We look for a crystal among 13 crystals of four elements whose effective electron mass is 0.514 mₑ, within 0.030 mₑ. The effective electron mass is calculated with PBE+D3(BJ), using SIESTA 5.4.2, for one candidate after the other. Earlier calculations give the minimum direct gap for every candidate, as shown in the following table.

| candidate | minimum direct gap (eV) |
|---|---|
| GaInSeS (R3m) | 0.593 |
| Al2Ga2SbAs3 (Cm) | 0.764 |
| SrLi2SnS4 (I-42m) | 2.291 |
| Na2BeSiO4 (Pc) | 4.829 |
| Li2Bi2SO3 (Imm2) | 1.879 |
| Cs2InAgCl6 (Fm-3m) | 0.981 |
| MgZn3Se2S2 (P3m1) | 1.901 |
| KAgSnF6 (F-43m) | 1.533 |
| CaSnBi2O6 (R-3) | 2.402 |
| Ga4SbAsP2 (P-42m) | 0.315 |
| CsSnI2Cl (Pmmm) | 1.811 |
| MgZn2CdTe4 (Cm) | 1.446 |
| BaAuTeF (P4/nmm) | 0.922 |

For crystals of four elements, a larger minimum direct gap has mostly gone together with a larger effective electron mass in earlier results, and this helps us decide which candidate to try. The first candidate is CsSnI2Cl, with an effective electron mass of 0.787 mₑ. Since the result is above the target, we look for a smaller minimum direct gap. Al2Ga2SbAs3, at 0.764 eV, gives 0.061 mₑ. From a linear estimate, a minimum direct gap of about 1.417 eV should hit the target. Of the remaining crystals, MgZn2CdTe4 is closest at 1.446 eV, and its result is 0.107 mₑ. That is too low. Moving to a larger minimum direct gap, we take KAgSnF6, whose minimum direct gap is 1.533 eV. Its result is 0.521 mₑ. Since this is close enough to 0.514 mₑ, we have found the crystal and stop here after four runs.